At which biaxial strain in the (001) plane does the Debye temperature of C (diamond) reach 2284.7 K, within 4.0 K? We answer this with PBEsol calculations in Quantum ESPRESSO. The accessible settings are restricted to -2.25, -1.5, -0.75 and 0 %.

The first run, at −2.25 %, gives 2294.3 K. The opening run at an extreme setting came out too high, which leaves settings on one side only. At −0.75 %, the value is 2252.3 K.

Between −2.25 % and −0.75 % lies the target, and at −1.5 %, between them, the value is 2273.6 K. Between the adjacent settings −2.25 % and −1.5 %, the result crosses the target of 2284.7 K without either falling within tolerance. −2.25 % is closest, with 2294.3 K. Linear interpolation gives about −1.90 %.